Finding the biaxial strain in the (110) plane that gives Mn2FeCo (P4mm) a target Fermi velocity

For Mn2FeCo (P4mm) we ask which biaxial strain in the (110) plane gives a Fermi velocity of 1.871 ×10⁵ m/s within 0.004 ×10⁵ m/s. The answer comes from a series of PBE calculations carried out in VASP 6.6.1. Keep in mind that runs are possible only at -1.5, -0.75, 0, +0.75 and +1.5 %.

We begin with 0 %, which gives 1.898 ×10⁵ m/s.
The value is above the target, but one run does not show the direction. So we try +0.75 %, which gives 1.926 ×10⁵ m/s.
The linear estimate from the two latest results is about -0.72 %. The closest setting to that is -0.75 %, which gives 1.882 ×10⁵ m/s.
The direction was right, the step too short. At -1.5 %, further on, the result is 1.869 ×10⁵ m/s.
This is close enough to 1.871 ×10⁵ m/s, so the search is complete after four runs.
If we interpolate between the runs, the value of exactly 1.871 ×10⁵ m/s falls at about -1.385 %.